Using PBE in VASP 6.6.1, we look for the biaxial strain in the (001) plane that gives Lu2Si2O7 (C2/m) a density of 6.05 g/cm³, within 0.01 g/cm³. For this question the available settings are 0, +1, +2 and +3 %, and the answer must be drawn from among them.

A first calculation at 0 % yields 6.17 g/cm³. The value so far is too high. Since stretching a crystal usually lowers its density, the next setting lies on the side that corrects this, and it is +2 %. It gives 6.05 g/cm³. This is close enough to the target, and no further run is needed.